This experiment searches 12 films with (010) faces for an ionisation energy of 6.7 eV, allowing 0.1 eV either way. Each candidate is calculated separately with PBEsol, using Quantum ESPRESSO 7.5. The following values of band gap come from earlier calculations on the candidates.

```
candidate       crystal structure                     film  band gap (eV)
K2SeCl2O5(010)                  –  11 Å, Se at the surface            2.4
Pb2O3(010)                   Cmcm                   11.1 Å            1.2
Hg2SeS(010)                    Cm                    8.5 Å            0.9
In6SbAs5(010)                  Cm                   19.6 Å            0.3
HfTiO4(010)                P2_1/m                    5.8 Å            4.1
YVPb2O6(010)                 Amm2                    6.2 Å            2.3
Li2MnO2F(010)                  Cc                   13.1 Å            0.3
Si2N2O(010)                Cmc2_1                    5.5 Å            2.6
Ga3AlN4(010)                   Cm                    4.7 Å            1.5
Sr2ICl3(010)                    –   13 Å, I at the surface            3.8
Li2PdO2(010)                 Immm                    3.8 Å            1.4
Ga2AsN(010)                    Cm                   16.0 Å            1.0
```

In earlier results for films with (010) faces, those with a larger band gap mostly also had a higher ionisation energy. This trend is used to decide which candidate to try next.

In6SbAs5(010) is calculated first, and its ionisation energy is 4.7 eV. The value is too low. We move to a larger band gap and take Si2N2O(010) (2.6 eV), which gives 6.4 eV. Because the last result falls short of the target, Sr2ICl3(010) is taken next for its larger band gap of 3.8 eV. Its result is 6.7 eV. That is within the tolerance, so this is the crystal the search was meant to find.